### Target lattice parameter c of Si (P4_32_12): scan over share of Si replaced by C

Calculations with r2SCAN in VASP 6.6.1 were run for Si (P4_32_12) to find the share of Si replaced by C giving a lattice parameter c of 5.64 Å, within 0.10 Å. Only the settings 0, 33.3, 58.3, 75 and 100 % were accessible to the calculations.

We started at 100 %, which gave 4.68 Å. The first result, obtained at the end of the available range, was too low. Only one direction was left to search, and 58.3 % was tried next. It gave 5.18 Å. Drawing a straight line through the last two results gave about 20 % for the target. The run at 33.3 %, the nearest possible setting, gave 5.71 Å. This was close enough to the target, and we stopped the search at that point.